Here the question is which of 12 crystals of space group Pm-3 reaches a lattice parameter a of 5.354 Å, within 0.020 Å. We answer it by calculating one candidate after another with PET-OMat-S in UPET 0.3.1. We already know the mean atomic mass of every candidate and list it below.

```
candidate  mean atomic mass (u)
Nb6SiPb                   99.09
V6PtSi                    66.10
Ta6SnPb                  176.45
Nb6ZnNi                   85.19
CoIrMo6                  103.36
PtIrMo6                  120.38
Ta6GaPb                  170.33
TiAlMo6                   81.32
Ta6AlGa                  147.80
Ta6AlNi                  146.42
V6CoNi                    52.91
AlGaMo6                   84.05
```

Earlier results indicate that, within crystals of space group Pm-3, the lattice parameter a is mostly larger where the mean atomic mass is higher. This trend guides the selection. The first candidate is V6CoNi, and its lattice parameter a is 4.656 Å. To raise the result, the next candidate is Ta6SnPb, whose mean atomic mass of 176.45 u is higher. It gives 5.345 Å. The search therefore ends with this crystal, after two runs.